The task is to find, among 9 crystals of space group Pm-3m, a crystal with a product of resistivity and mean free path of 19.3 ×10⁻¹⁶ Ω m², to within 0.4 ×10⁻¹⁶ Ω m². Each candidate is calculated separately with PBEsol in VASP 6.6.1. For every candidate, the volume per atom is already known from earlier calculations. Here they are.

```json
[
  {"candidate": "Mn3GaC", "volume per atom (Å³)": 10.65},
  {"candidate": "MgAg3C", "volume per atom (Å³)": 15.69},
  {"candidate": "La3TlC", "volume per atom (Å³)": 27.52},
  {"candidate": "CdCo3N", "volume per atom (Å³)": 10.86},
  {"candidate": "MgNi3C", "volume per atom (Å³)": 10.75},
  {"candidate": "Co3PbN", "volume per atom (Å³)": 11.49},
  {"candidate": "ZnFe3C", "volume per atom (Å³)": 10.35},
  {"candidate": "Y3MgN", "volume per atom (Å³)": 22.41},
  {"candidate": "Sc4O", "volume per atom (Å³)": 18.11}
]
```

We can make use of earlier results for crystals of space group Pm-3m. In those, the volume per atom and the product of resistivity and mean free path mostly rise together, so a larger volume per atom points to a larger product of resistivity and mean free path.

We start the search with La3TlC and obtain 21.6 ×10⁻¹⁶ Ω m².

That is too high, so next we pick a crystal with a smaller volume per atom: Sc4O, at 18.11 Å³. It gives 8.3 ×10⁻¹⁶ Ω m².

The result falls short of the target. So we look for a larger volume per atom and take Y3MgN, with 22.41 Å³. Its result is 20.3 ×10⁻¹⁶ Ω m².

The search ends here without a match. Judging by the results so far and the rule that guided the search, the wanted crystal should have a volume per atom between 18.11 Å³ and 22.41 Å³. None of the untried candidates falls in that range. The closest result came from Y3MgN, at 20.3 ×10⁻¹⁶ Ω m².